**Target density in crystals of space group P3m1 that contain sulfur: candidate search**

Among 9 crystals of space group P3m1 that contain sulfur, one with a density of 5.969 g/cm³ ± 0.080 g/cm³ is sought. Each candidate is calculated in turn, using rev-vdW-DF2 in VASP 6.6.1. Candidates, with mean atomic mass as already known:

| candidate | mean atomic mass (u) |
|---|---|
| Al2CuSnS5 | 44.06 |
| Sn2Te2SeS | 100.61 |
| Al2CuGeS5 | 38.94 |
| Al2CuPbS5 | 53.89 |
| ZrNbSn2Se4S4 | 72.14 |
| TaWSe3S | 105.63 |
| Zr3Se5S | 77.84 |
| Ga3InSe3S | 74.12 |
| Ga2AgSbS5 | 58.82 |

Guide for the choice: in earlier results on crystals of space group P3m1 that contain sulfur, those with a higher mean atomic mass mostly had a higher density.

1. Starting with Al2CuGeS5, the calculation gives 3.684 g/cm³.
2. Below target. Zr3Se5S, whose mean atomic mass is higher at 77.84 u, gives 5.238 g/cm³.
3. From a straight line through the last two points, the target corresponds to a mean atomic mass of about 96.14 u. Sn2Te2SeS, at 100.61 u, comes nearest among those left and yields 5.932 g/cm³.

With a target of 5.969 g/cm³, this crystal meets the criterion, and no further crystals are needed.